## Screening crystals that contain barium for a target minimum direct gap

We ask which of 8 crystals that contain barium has a minimum direct gap of 3.00 eV, within 0.09 eV, and calculate the minimum direct gap one candidate at a time with PBE in CP2K. The table below lists the formation energy of every candidate from earlier calculations.

| candidate | formation energy (eV/atom) |
|---|---|
| Ba2TeO (P3m1) | -1.8017 |
| Ba2SnS4 (Ama2) | -1.4487 |
| Ba2MgTe3 (P-6) | -1.1278 |
| BaCaHf2O6 (I4mm) | -3.3807 |
| Ba3ZrTi2O9 (Cmmm) | -3.1384 |
| BaHf2PbO6 (I-42m) | -3.0143 |
| BaPb3Se2S2 (R-3m) | -0.9032 |
| BaZrSeO2 (P4/mmm) | -2.5099 |

Among crystals that contain barium, a higher formation energy mostly goes with a smaller minimum direct gap, according to earlier results. The search uses this to pick the next candidate.

BaHf2PbO6 comes first and gives 3.42 eV. The result exceeds the target. We therefore pick Ba2TeO, whose formation energy is higher at -1.8017 eV/atom, and obtain 1.25 eV. A linear estimate from the last two results suggests a formation energy of about -2.7796 eV/atom. Among those left, BaZrSeO2 is closest with -2.5099 eV/atom. Its result is 1.97 eV. After three runs, the search ends without a match. The results so far and the search rule place the formation energy of the wanted crystal between -3.0143 eV/atom and -2.5099 eV/atom, yet none of the untried candidates falls in that range. The closest result belongs to BaHf2PbO6, at 3.42 eV.